## Finding a target ionisation energy among sheets that contain titanium

The question is which of 12 sheets that contain titanium has an ionisation energy of 6.39 eV, within 0.09 eV. The ionisation energy is calculated for one candidate at a time with PBE+D3(BJ) in VASP. The band gap of each candidate, known from earlier calculations, is listed in the table below.

```
candidate           form  band gap (eV)
Hf4TiS10        2 layers          0.602
Zr2TiSe3S3      2 layers          0.161
TiCdCl6     single layer          2.031
Hf2TiS6     single layer          0.570
Hf3TiSe7S   single layer          0.374
TiSn2S6     single layer          0.584
TiPtSnSe6       3 layers          0.479
TiSn4S10        2 layers          0.630
TiSn3Se8        2 layers          0.160
TiS2            3 layers          0.000
TiSnF8          2 layers          3.712
Ti2SeS3     single layer          0.397
```

Previous calculations on sheets that contain titanium mostly show a higher ionisation energy for those with a larger band gap. The search was guided accordingly.

1. Zr2TiSe3S3 is calculated first, and its ionisation energy comes out as 5.55 eV.
2. The value lies below the target, and a candidate with a larger band gap is taken: TiSn4S10 (0.630 eV), which gives 6.45 eV.

This crystal is therefore the one that was sought, and the search ends after two runs.